The question was at which strain along [010] under uniaxial stress the uniaxial stress of NiPtSiGe (Pm) reaches 0.4 GPa, within 0.1 GPa. I answered it with PET-OMat-S calculations in UPET 0.3.1. The setup allows runs at -1.5, -0.75, +0.75 and +1.5 %, but not at any other setting.

First I tried -0.75 % and got -0.7 GPa.
With the current value too low, and given that more stretching needs more tensile stress, the sensible next step was +0.75 %. It produced 0.4 GPa.
Since that falls inside the tolerance, no further runs were needed. In total it took two runs.